Screening crystals that contain carbon for density of states near the Fermi level

Calculations with vdW-DF2 in SIESTA, carried out for one candidate at a time, are used to find which of 9 crystals that contain carbon has a density of states near the Fermi level of 0.247 states/eV per atom within 0.010 states/eV per atom. The following table gives the known mean atomic mass of every candidate.

\begin{tabular}{lrr}
\hline
candidate & structure & mean atomic mass (u) \\
\hline
ZrTaC2 & R-3m & 74.0 \\
Ti4ZnGaC2 & P-6m2 & 43.8 \\
HfTaC2 & R-3m & 95.9 \\
HfTi2CN2 & P3m1 & 52.4 \\
Ti4ZnSiC2 & P-6m2 & 38.6 \\
Hf2CN & R-3m & 95.7 \\
Ti2CN & R-3m & 30.4 \\
TiTaC2 & R-3m & 63.2 \\
Ti4ZnGeC2 & P-6m2 & 44.2 \\
\hline
\end{tabular}

Earlier calculations on crystals that contain carbon indicate that mean atomic mass and density of states near the Fermi level mostly move in opposite directions: a higher mean atomic mass usually accompanies a lower density of states near the Fermi level. The candidates are chosen accordingly.

Calculated first, Ti4ZnGaC2 has a density of states near the Fermi level of 0.643 states/eV per atom. Since the result is too high, HfTaC2 is chosen next for its higher mean atomic mass (95.9 u). Its calculation yields 0.252 states/eV per atom. This crystal is therefore the one sought, and the search ends.